For GaSb (zinc blende), we want to find the biaxial strain in the (001) plane at which the volume per atom comes to 29.650 Å³, within 0.070 Å³. We answer this with calculations using PET-OMat-S in UPET. Only the following settings are open to us for calculations: -2, -1, 0, +1 and +2 %. Any answer must come from one of these.

The first run, at −2 %, gives 29.297 Å³. At this point the result is too low. Here a basic fact helps us: stretching a crystal usually gives it more volume. Following it, we choose −1 % for the next run and obtain 29.646 Å³. That result lies within the tolerance, and we can stop here. The search took two runs.